The aim is to determine the biaxial strain in the (0001) plane for which ZnCdO2 (P3m1) attains a volume per atom of 13.95 Å³, within a tolerance of 0.01 Å³. The calculations are carried out in VASP with PBEsol. Calculations are available only at the following settings: -1.5, -1, -0.5 and 0 %.

Starting at -1.5 %, the value obtained is 13.73 Å³. So far the result is too low. It is known that stretching a crystal usually gives it more volume. The search therefore moves to -0.5 %, which yields 13.88 Å³.

A straight line through the last two runs reaches the target at about -0.03 %. The nearest available setting is 0 %, which gives 13.95 Å³. The result is within the tolerance, so no further run is needed. In total, three runs were made.

A complete list of the runs, arranged in the order in which they were made, is given in the table below.

```
strain (%)  volume per atom (Å³)
-1.5                       13.73
-0.5                       13.88
0                          13.95
```